Which of the crystals that contain magnesium has the wanted density

Candidates are 14 crystals that contain magnesium. Want density at 3.593 g/cm³, within 0.070 g/cm³. PBE in VASP, one at a time.

Mean atomic mass is already known for every candidate. Listed below.

| candidate | mean atomic mass (u) |
|---|---|
| MgI (WC type) | 76 |
| MgZn3Se3S (P2_1) | 61 |
| MgSn2N2 (Cmmm) | 58 |
| Mg2CdS3 (P4/mmm) | 43 |
| Mg2Ti2O3 (C2) | 27 |
| MgTiN (P-6m2) | 29 |
| Mg2Zn3O (R-3m) | 43 |
| Mg3BiSb (Pm-3m) | 81 |
| MgZrH4 (P-6m2) | 20 |
| Mg5NiS6 (C2) | 31 |
| MgZn2TeSe2 (P-6m2) | 73 |
| MgZn2Te3 (P1) | 90 |
| Mg3HfCu (P4/mmm) | 63 |
| Mg5SiN2 (P6/mmm) | 22 |

Among crystals that contain magnesium, earlier results link a higher mean atomic mass to a higher density in most cases. The choice follows this.

Started with Mg5SiN2. Got 2.059 g/cm³. Too low a result points to a higher mean atomic mass, and MgZn2TeSe2, at 73 u, is calculated next, yielding 4.665 g/cm³. Linear estimate for mean atomic mass: 52 u. MgSn2N2 is closest among those left, with 58 u. Value 3.622 g/cm³. This crystal is the one we wanted. Search done after three runs.